**Sifting through films that contain gold in pursuit of a given surface energy**

Which of 9 films that contain gold has a surface energy of 1.10 J/m², to within 0.02 J/m²? To find out, the surface energy is calculated for one candidate at a time with EAM in LAMMPS. Previous calculations supply the mean nearest-neighbour distance of all the candidates, gathered in the table below.

\begin{tabular}{lrrr}
\hline
candidate & crystal structure & film & mean nearest-neighbour distance (Å) \\
\hline
AgAu4(10-11) & R-3m & 10.1 Å & 2.77 \\
Ag2Au7(0001) & P-31m & 14.2 Å & 2.82 \\
Fe2CoAu(110) & Pmmm & 8.5 Å & 2.52 \\
Au3Pd(100) & I4/mmm & 6.1 Å & 2.76 \\
AgAu6(001) & C2/m & 6.4 Å & 2.72 \\
Au3Pt(111) & Cu3Au type & 7.0 Å & 2.80 \\
TiAu4(100) & I4/m & 12.9 Å & 2.81 \\
Au2Pd(001) & Cmcm & 8.2 Å & 2.76 \\
AgAu2Pt3(010) & Amm2 & 6.9 Å & 2.65 \\
\hline
\end{tabular}

For films that contain gold, past results indicate that the mean nearest-neighbour distance and the surface energy tend to move in opposite directions. A larger mean nearest-neighbour distance therefore points to a lower surface energy, which informs the next choice.

1. The first candidate is Au2Pd(001), with a surface energy of 1.21 J/m².
2. That is too high, so the next candidate should have a larger mean nearest-neighbour distance: Au3Pt(111), with 2.80 Å. It gives 0.62 J/m².
3. A straight line through the last two results puts the target at a mean nearest-neighbour distance of about 2.77 Å. The nearest of the remaining candidates is AgAu4(10-11), at 2.77 Å, and it gives 1.09 J/m².

With that result, the search has found its crystal, after three runs.